# Picking out one of the crystals that contain tantalum by its volume per atom

So here's the problem: of 9 crystals that contain tantalum, which one has a volume per atom of 10.14 Å³, to within 0.30 Å³? We'll compute the volume per atom one candidate at a time, with PET-OMAD-S in UPET.

The mean atomic mass of every candidate is known in advance, so here it is.

```
candidate	structure	mean atomic mass (u)
TaVN2	P321	64.98
ScTaCd2As2	F222	100.09
Ta2V2CN3	P-6m2	64.73
SrTaO3	cubic perovskite	63.31
TiTaAl2	Pmmm	70.70
Ta2CuRu	I4/mmm	131.63
TaSi	Pnma	104.52
Ti3Ta3Cu2Ru4	P-3m1	101.49
Ta5Nb	Cmmm	166.28
```

Among crystals that contain tantalum, a higher mean atomic mass has mostly gone with a larger volume per atom in earlier results, so we can use the mean atomic mass as a guide. So we try Ta2CuRu first, and the volume per atom is 15.00 Å³. Too high. We go to a lower mean atomic mass and take TiTaAl2, whose mean atomic mass is 70.70 u. That gives 16.02 Å³. The rule of thumb doesn't hold for TiTaAl2: the result got further from the target, so other things matter besides the mean atomic mass. Since that's too high, we look for a lower mean atomic mass. For Ta2V2CN3 the mean atomic mass is 64.73 u, and the result is 9.73 Å³. We're under the target, so the next candidate should have a higher mean atomic mass. TaVN2 has 64.98 u, and it comes out at 10.27 Å³. That is within the tolerance, so this crystal is the one we were looking for, found after four runs.